This search looks for the shear strain between [11-20] and [1-100] at which Ru (hcp) has a mean nearest-neighbour distance of 2.6416 Å, within 0.0008 Å. Each run uses PET-OMat-S in UPET. Runs are available only at 0, +2.25, +4.5 and +6.75 %.

The search starts at +4.5 %. The result is 2.6474 Å. The result is too high. To learn the direction, a second run is made at +2.25 %. It gives 2.6532 Å.

From a straight line through the last two runs, the target lies at about +6.8 %. At +6.75 %, the nearest setting, the result is 2.6421 Å. No further runs are needed. The tolerance is met.

The runs are summarized in the table below. They appear in the order in which they were carried out.

```
strain (%)	mean nearest-neighbour distance (Å)
4.5	2.6474
2.25	2.6532
6.75	2.6421
```